### Screening of crystals of space group Pnma by volume per atom

Calculations with PBE in VASP were performed for one candidate at a time, in order to identify among 10 crystals of space group Pnma one whose volume per atom is 9.98 Å³, within 0.40 Å³. The candidates are listed below together with their known mean atomic mass.

```
candidate  mean atomic mass (u)
GaInO3                     46.5
CoB                        34.9
MgSiO3                     20.1
Hf3FeSi3                   96.5
MnO2                       29.0
VAsP                       52.3
Tm2CoB2                    83.7
PrMnSb                    105.9
DyMnGe                     96.7
YNi5Sb                     72.0
```

Among crystals of space group Pnma, a higher mean atomic mass has been found in earlier results to go mostly with a larger volume per atom, and the choice of candidates was guided accordingly. First, PrMnSb was calculated, yielding a volume per atom of 24.24 Å³. Too high a result led to the choice of a crystal with a lower mean atomic mass, namely MgSiO3 (20.1 u), which yielded 8.38 Å³. The two most recent results, joined by a straight line, point to a mean atomic mass of roughly 28.8 u. MnO2, with 29.0 u, is the nearest remaining candidate, and its calculation gave 10.22 Å³. Since the result corresponds to the target of 9.98 Å³, this crystal was taken as the one sought.